This brief looks among 11 platinum-doped crystals that contain nickel for one with a substitution energy of -0.784 eV, with a tolerance of 0.060 eV. Runs use r2SCAN in VASP, one candidate at a time. Earlier calculations give the distance to the site's neighbours of each candidate:

```
candidate,crystal structure,defect,mean distance to neighbours (Å)
TiNiSi4,P4/mmm,"Pt-doped, cell of 24 atoms",2.4596
AlNi,CsCl type,"Pt-doped, cell of 32 atoms",2.5782
HfNi2Si2,I4/mmm,"Pt-doped, cell of 25 atoms",2.3611
Al6CoNi,P-6m2,"Pt-doped, cell of 32 atoms",2.6550
Ni3Si,Cu3Au type,"Pt-doped, cell of 32 atoms",2.5266
CoNiSi4,P4/mmm,"Pt-doped, cell of 24 atoms",2.4394
Ta2Ni,I4/mcm,"Pt-doped, cell of 24 atoms",2.6567
CoNiPdSi6,P3m1,"Pt-doped, cell of 36 atoms",2.4719
NiRuGe2,Pmn2_1,"Pt-doped, cell of 32 atoms",2.5203
Al5Ni2,P6_3/mmc,"Pt-doped, cell of 28 atoms",2.5369
Ba6Ni5O15,R32,"Pt-doped, cell of 26 atoms",2.0268
```

For platinum-doped crystals that contain nickel, earlier results show distance to the site's neighbours and substitution energy mostly moving in opposite directions: a larger distance to the site's neighbours usually means a lower substitution energy. I pick candidates accordingly.

The first candidate is Pt-doped NiRuGe2, and its substitution energy comes out as 0.012 eV.

That is too high, so I turn to a crystal with a larger distance to the site's neighbours: Pt-doped Ta2Ni, at 2.6567 Å. It gives -0.758 eV.

That puts it within the tolerance of the target, so this is the crystal sought, found after two runs.